### The mean nearest-neighbour distance of crystals of space group P-6 and the search for a target value

The question is which of 12 crystals of space group P-6 has a mean nearest-neighbour distance within 0.04 Å of 3.27 Å. Calculations with PBEsol in the unnamed plane-wave code are made for one candidate after another. Each candidate's mean atomic mass is already available. The values are given below.

```
candidate,mean atomic mass (u)
V3Ga3N8,34
Ba3Na3Bi2P,103
V3In3N8,44
Hf3Si3N8,52
V3Al3N8,25
Ta3Co3SiGe2,99
ZrTaC2,74
TaVN2,65
Ca3Ag3Bi2P,99
TaNbN2,75
Zr3Sn3P5N3,59
TaVMoP3,70
```

For crystals of space group P-6, earlier results link mean atomic mass and mean nearest-neighbour distance. Those with a higher mean atomic mass mostly have a larger mean nearest-neighbour distance. This relation guides the choice. The first calculation is for V3In3N8. It yields a mean nearest-neighbour distance of 1.84 Å. Since the result is too low, Ba3Na3Bi2P is chosen next for its higher mean atomic mass of 103 u. It yields 3.24 Å. This value is within the tolerance. The search thus ends after two runs with this crystal.